**The lattice parameter c of Ni3W4 (Fmm2) as a function of share of W replaced by Mn**

The task is to find the share of W replaced by Mn that brings the lattice parameter c of Ni3W4 (Fmm2) to 27.69 Å within 0.05 Å. To this end, calculations were performed with PBE in the unnamed code. The runs are restricted to 0, 6.25, 12.5 and 25 %, and no other settings are available.

The initial run was made at 0 % and produced 27.94 Å.

The first run used the setting at one end of the range, and its value came out too high. That leaves only the settings on one side, so 6.25 % is tried next. It gives 27.78 Å.

A straight line through the last two runs reaches the target at about 9.8 %. The nearest available setting is 12.5 %, which gave 27.52 Å.

The available settings do not permit a result within the tolerance. The results for 6.25 % and 12.5 %, which are adjacent, bracket the target of 27.69 Å without either falling inside the tolerance. The setting 6.25 % comes nearest, with 27.78 Å, and linear interpolation gives an estimate of about 8.4 % for the target.